### Search over thickness of a film with (11-20) faces for a set surface energy in ZrHf2CN (R3m)

Runs with SevenNet-0 in SevenNet 0.13.0 are used to pin down the thickness of a film with (11-20) faces at which the surface energy of ZrHf2CN (R3m) equals 2.061 J/m², to within 0.002 J/m². Only 4.9, 6.5, 8.1 and 9.7 Å are on offer as run settings.

The first run, at 9.7 Å, gives 2.014 J/m².

As the opening run used the end-most setting and the result was too low, the search can only go one way from here. 6.5 Å gave 2.060 J/m². Inside the tolerance, so no further runs are needed. Two runs in all.